Finding the biaxial strain in the (001) plane that gives Ga3InSbN3 (Cm) a chosen mean nearest-neighbour distance

The question is at which biaxial strain in the (001) plane the mean nearest-neighbour distance of Ga3InSbN3 (Cm) reaches 2.0181 Å, within 0.0007 Å. Calculations with r2SCAN in VASP 6.6.1 answer it. The available runs are limited to -2.4, -1.2, 0, +1.2 and +2.4 %.

A first run is made at 0 %. The result is 2.0212 Å. So far the value is too high. It is known that stretching a crystal usually moves its atoms apart. The search therefore moves to −1.2 %, which gives 2.0180 Å.

This meets the target of 2.0181 Å within the tolerance. The search is complete. Between the runs, an interpolation gives −1.16 % as the setting for exactly 2.0181 Å.